The biaxial strain in the (111) plane at which the band gap of GaAs (zinc blende) reaches 1.23 eV, within 0.02 eV, was determined from HSE06@PBE calculations performed with GPAW 26.7.0. The crystal structures had been relaxed beforehand with PBEsol. No runs are possible at settings other than -3, -1.5, 0 and +1.5 %.

A value of 1.13 eV resulted from the initial run at 0 %. A second run at -1.5 % was made to determine the direction, since the first value was too low. It yielded 1.24 eV. This result agrees with the target within the tolerance, so that no further runs were required. Interpolation between the runs places a value of exactly 1.23 eV at about -1.36 %.